The aim is to find the thickness of a film with (10-10) faces at which Sc2VN3 (P-3m1) has a surface energy of 2.91 J/m², to within 0.01 J/m². The runs use r2SCAN+D3(BJ) in the unnamed code. We can only run the calculations at 5.3, 8, 10.7 and 13.3 Å.

The search opens with a run at 8 Å, which gives 3.00 J/m². That is too high. One run does not show which way to go, so a second run follows at 10.7 Å. It gives 3.03 J/m². The value moved away from the target, so we turn around and try 5.3 Å. The result is 2.91 J/m². That is within the tolerance, and the search ends after three runs.